The aim is to find, by calculation with PBE in Quantum ESPRESSO, the pressure for which the elastic constant C11 of LiI (rock salt) equals 53.62 GPa within 3.00 GPa. Calculations are available at 0, 1.5, 3 and 6 GPa and at no other settings.

At 6 GPa, the starting point, the result is 84.35 GPa. Too high a value from the first run, made at the end of the available range, leaves only one direction open. The next run therefore uses 3 GPa and gives 59.78 GPa. The last step went in the right direction but not far enough, so the next run goes further, to 1.5 GPa. It gives 46.82 GPa. Between 1.5 GPa and 3 GPa, two adjacent settings, the target of 53.62 GPa is passed, but both results miss it by more than the tolerance. Of these, 3 GPa comes nearest, at 59.78 GPa. Linear interpolation places the target at about 2.3 GPa.